## Finding the pressure that gives Zr3Mo2N5 (R-3m) the wanted mean nearest-neighbour distance

The task here is to find the pressure at which Zr3Mo2N5 (R-3m) has a mean nearest-neighbour distance of 2.2005 Å, allowing 0.0009 Å either way. The calculations use PET-MAD-S 1.6 in UPET. For this question, I am limited to 0, 2, 4 and 6 GPa.

My first run is at 0 GPa. The result is 2.2132 Å. My result is too high at this point. Since pressure usually brings the atoms closer together, the next setting should be 2 GPa. It gives 2.2082 Å. If I draw a straight line through the last two results, it meets the target near 5.1 GPa. I run the closest available setting, 6 GPa, and obtain 2.1988 Å. Since the results at 2 GPa and 6 GPa fall on either side of the target, I go to 4 GPa, between the two, and obtain 2.2034 Å. Neither 4 GPa nor 6 GPa gives a result within the tolerance, although the target of 2.2005 Å lies between them and no setting is available in between. The closest is 6 GPa with 2.1988 Å. Interpolating linearly, I estimate that the target is reached at about 5.3 GPa.